Here the biaxial strain in the (100) plane is varied until the minimum direct gap of Rb6Br5Cl (C2/m) lies within 0.007 eV of 3.940 eV. Every run uses LDA and the program SIESTA. All geometries were taken from earlier relaxations with r2SCAN. We are restricted to the settings -1, -0.5, 0 and +1 %, since runs are possible at these and at no others.

At +1 % the calculation gives 3.826 eV. With the first run made at a limit of the range and its value too low, settings on only one side are left for consideration. -0.5 % is selected next. The result is 3.942 eV. This lies within the tolerance, so we are finished after two runs.